The question was which of 10 films with (110) faces has an ionisation energy of 6.94 eV, to within 0.08 eV. I calculated the ionisation energy for one candidate at a time with WC in PySCF. The structures had already been relaxed with PBE before any of these calculations. Earlier calculations already give us the band gap for every candidate, listed here:

```
candidate      crystal structure                     film  band gap (eV)
InP(110)                       –   13 Å, P at the surface          0.946
Li2S(110)           antifluorite                   10.1 Å          3.535
Zn3Se2S(110)                   –   12 Å, S at the surface          1.507
Zn3TeSe2(110)                  –  12 Å, Te at the surface          1.294
ZnSe(110)                      –  12 Å, Se at the surface          1.577
In3SbP2(110)                   –  13 Å, Sb at the surface          0.319
CsKSnCl6(110)              F-43m                    3.7 Å          2.885
BN(110)              zinc blende                    7.7 Å          2.397
InAs(110)            zinc blende                   10.9 Å          0.536
PbTe(110)              rock salt                    4.6 Å          1.106
```

Within films with (110) faces, earlier results point to a higher ionisation energy for those with a larger band gap in most cases, so I used that as a guide. InAs(110) was calculated first and gave an ionisation energy of 4.87 eV. The value falls short, which calls for a larger band gap. CsKSnCl6(110), with 2.885 eV, gave 6.99 eV. With 6.99 eV, CsKSnCl6(110) is within range of 6.94 eV, which ended the search after two runs.